# Adjusting the strain along [100] under uniaxial stress to set the band gap of Rb2CaHfSe4 (C2/m)

At which strain along [100] under uniaxial stress does the band gap of Rb2CaHfSe4 (C2/m) reach 0.813 eV, within 0.004 eV? Calculations with PBEsol in CP2K 2026.2 answer this. Calculations are available only at the following settings: 0, +1.2, +2.4 and +3.6 %.

At 0 %, the starting point, the result is 0.891 eV. A value that is too high at the very edge of the range leaves only one side to search. Of the settings on that side, +2.4 % comes next. It gives 0.837 eV.

A linear estimate from the last two runs places the target near +3.5 %. We take the nearest available setting, +3.6 %, and obtain 0.810 eV. The target of 0.813 eV is thus met within the tolerance, and the search ends.

It is useful to see the whole sequence at once, and the table below gives each run in the order in which it was made.

<table>
<tr><th>strain (%)</th><th>band gap (eV)</th></tr>
<tr><td>0</td><td>0.891</td></tr>
<tr><td>2.4</td><td>0.837</td></tr>
<tr><td>3.6</td><td>0.810</td></tr>
</table>